This section searches 12 crystals that contain bismuth for one with a maximum zone-centre phonon frequency without LO shift of 138.4 cm⁻¹ to within 10.0 cm⁻¹, calculating the maximum zone-centre phonon frequency without LO shift of each candidate in turn with PBE in SIESTA.

The mean nearest-neighbour distance of each candidate, known from earlier calculations, is listed below.

\begin{tabular}{lrr}
\hline
candidate & structure & mean nearest-neighbour distance (Å) \\
\hline
MgTiNi2Bi2 & R3m & 2.6071 \\
InBi & zinc blende & 2.9766 \\
CuBiO3 & R-3c & 1.9740 \\
BiF3 & Fm-3m & 2.5172 \\
Mg2Bi & antifluorite & 3.1167 \\
LiMgBi & half-Heusler & 2.8650 \\
LiBiO3 & R-3 & 2.1544 \\
K2NbBiO6 & Fm-3m & 2.2016 \\
Au2Bi & cubic Laves & 3.0190 \\
Cs2NaBiF6 & Fm-3m & 2.4947 \\
AlInBiP & Pmm2 & 2.5894 \\
CuPdSnBi & Pmm2 & 2.7283 \\
\hline
\end{tabular}

Trend for crystals that contain bismuth from earlier results: larger mean nearest-neighbour distance, mostly lower maximum zone-centre phonon frequency without LO shift. The search follows this trend.

Starting with BiF3 gives 347.5 cm⁻¹.

The result is too high. InBi, with a larger mean nearest-neighbour distance of 2.9766 Å, follows and gives 139.8 cm⁻¹.

With 139.8 cm⁻¹, InBi lies within the tolerance. The search ends after two runs.